**Choosing the pressure for a desired mean nearest-neighbour distance in InAuTeSe (P3m1)**

At which pressure does the mean nearest-neighbour distance of InAuTeSe (P3m1) come to 2.615 Å, within 0.004 Å? This is determined here with TPSS calculations carried out in VASP. Only the settings 0, 2, 4 and 6 GPa are available for the runs.

The initial run is made at 6 GPa and gives 2.597 Å. Pressure usually brings the atoms closer together, as is known from physics. With the current value too low, this fixes the side on which the next setting lies, and 2 GPa was therefore run. Its result was 2.641 Å. A straight line through the last two results reaches the target at about 4.4 GPa. The nearest available setting is 4 GPa, which gives 2.617 Å. This is within the tolerance, and the search ends here after three runs.

The table below lists all of the runs described above, in the order in which they were carried out.

```
pressure (GPa)  mean nearest-neighbour distance (Å)
6                                             2.597
2                                             2.641
4                                             2.617
```